The lattice parameter a of SiO2 (P3_121) as a function of the share of Si replaced by C

This search aims to find the share of Si replaced by C at which SiO2 (P3_121) attains a lattice parameter a of 4.8939 Å, to within 0.0400 Å, using MACE-MPA-0+D3(BJ) calculations in MACE. Runs were possible at 0, 33.3, 66.7 and 100 % and at no other settings, which limits the question to these points.

The first run, at 100 %, gives 4.0514 Å. With the first run at a limit of the range and its value too low, the search could move in one direction only. It turned next to 33.3 %, and the result was 4.4979 Å. Since the last change was in the right direction but too small, we go further to 0 % and obtain 4.9173 Å. This meets the target of 4.8939 Å within the tolerance, and the search stops. An interpolation between the runs places an exact value of 4.8939 Å at roughly 1.9 %.